Question: which of 11 crystals of space group P2/m has a Young's modulus of 342 GPa, within 10 GPa? The Young's modulus is calculated for one candidate at a time with PET-MAD-S 1.6+D3(BJ) in UPET.

Mean nearest-neighbour distance of each candidate, from earlier calculations:

```
candidate,mean nearest-neighbour distance (Å)
YSc2AlN4,2.20
TiPtS4,2.40
Zr3HfSn4S16,2.56
CaCdI4,3.03
ScAg2AsS4,2.63
AsPTe3,2.78
ScAg2SbS4,2.66
YSc2Al3N6,2.05
HfPtSe4,2.57
ScSbTeSe2,2.75
ScAg2BiS4,2.68
```

Among crystals of space group P2/m, those with a larger mean nearest-neighbour distance have mostly had a lower Young's modulus in earlier results. The choice follows this trend.

First candidate: ScSbTeSe2, with a Young's modulus of 51 GPa. A smaller mean nearest-neighbour distance should raise the result. Candidate YSc2Al3N6 (2.05 Å) gives 343 GPa. That matches the target within tolerance. The search ends with this crystal.